The target is a density of 3.371 g/cm³ for LiVF4 (I4_1md), with a tolerance of 0.010 g/cm³. Runs with PBEsol in Quantum ESPRESSO 7.5 are made at different values of the biaxial strain in the (100) plane until it is met. No settings other than 0, +1.2, +2.4 and +3.6 % can be run.

The first setting tried is +1.2 %. It gives 3.398 g/cm³.

Because stretching a crystal usually lowers its density, the search can respond to a value that is too high in a definite way. It continues with +2.4 %. That run gives 3.337 g/cm³.

No available setting meets the target of 3.371 g/cm³. The results for +1.2 % and +2.4 % lie on either side of it. +1.2 % comes closest, at 3.398 g/cm³. Linear interpolation places the target near +1.7 %.